## Searching films that contain indium for a chosen electron affinity

The goal was to find, among 8 films that contain indium, a crystal with an electron affinity of 4.01 eV, give or take 0.03 eV. Candidates were calculated one by one with rev-vdW-DF2 in CP2K 2026.2. All crystal structures had been relaxed beforehand using r2SCAN. For each candidate, the band gap was known from previous calculations. These values are collected in the following table.

| candidate | crystal structure | film | band gap (eV) |
|---|---|---|---|
| In5As4P(11-20) | R3m | 8.6 Å | 0.86 |
| In3As2P(100) | I-4m2 | 4.3 Å | 1.45 |
| Sc3In2N5(010) | Immm | 4.5 Å | 1.41 |
| Ga2In2AsN3(11-20) | R3m | 3.5 Å | 1.57 |
| AlInO3(10-10) | P6_3/mmc | 11.4 Å | 1.26 |
| LiInSe2(010) | Pna2_1 | 4.2 Å | 2.18 |
| GaIn2AsP2(010) | Imm2 | 18.4 Å | 0.64 |
| AlInTl2Se4(100) | I-42m | 12.0 Å | 0.85 |

This rule held for films that contain indium in earlier results: those with a larger band gap mostly had a smaller electron affinity. It shaped the order of the search. In5As4P(11-20) was calculated first. Its electron affinity came to 4.21 eV. The value was too high, pointing to a larger band gap. The next candidate, AlInO3(10-10) with 1.26 eV, gave 4.46 eV. With AlInO3(10-10), the result drifted away from the target, showing that the band gap was not the whole story. The search carried on. Since the value was above the target, Ga2In2AsN3(11-20) was tried next, with a larger band gap of 1.57 eV. The result was 4.03 eV. With that result, the search had found its crystal after three runs.